# Tuning the mean nearest-neighbour distance of GeO2 (rutile) by pressure

At which pressure does the mean nearest-neighbour distance of GeO2 (rutile) come to 1.8838 Å, within 0.0006 Å? Calculations with PBEsol in GPAW are used to answer this. No runs can be made at settings other than 0, 2, 4 and 8 GPa.

A first run at 0 GPa yields 1.8900 Å.

The last result is too high. Given that pressure usually brings the atoms closer together, the search moves to 4 GPa. This setting yields 1.8839 Å.

This run is within the tolerance. No further settings are tried.